For Ti2NiPtSi4 (Pm), we look for the biaxial strain in the (001) plane that brings the strain normal to the plane to −0.4 %, allowing a deviation of 0.1 %, and we do so by running LDA calculations in VASP. Here the choice is limited: a run can be performed at -1, -0.5, +0.5 and +1 %, and at no other setting.

Starting at +1 %, we obtain −1.0 %. So far the result is too low. Physics tells us that a crystal that is stretched in a plane usually gets thinner across it, and following that hint we move to −0.5 %, where the value comes out at 0.5 %.

The straight line through the two most recent runs crosses the target at about +0.40 %. Taking the closest available setting, +0.5 %, we find −0.5 %. The result therefore lies close enough to the target of −0.4 %, and we stop after three runs.